The task was to find the biaxial strain in the (001) plane at which the volume per atom of SiO2 (Imma) reached 19.384 Å³, within 0.020 Å³. This was determined with PET-OMat-S calculations in UPET 0.3.1. Runs were possible only at 0, +0.75, +1.5 and +2.25 %.

Run one was done at 0 % and gave 18.957 Å³. The last result was too low. The next setting, +1.5 %, was chosen on the side indicated by the fact that stretching a crystal usually gives it more volume. It gave 19.249 Å³. A linear estimate from the last two results put the target at about +2.19 %. The run was made at +2.25 %, the closest setting, and gave 19.377 Å³. This satisfied the target value, 19.384 Å³, within the tolerance. The search was stopped after three runs.

All runs from the steps above were collected in the table below, earliest first.

```json
[
  {"strain (%)": 0, "volume per atom (Å³)": 18.957},
  {"strain (%)": 1.5, "volume per atom (Å³)": 19.249},
  {"strain (%)": 2.25, "volume per atom (Å³)": 19.377}
]
```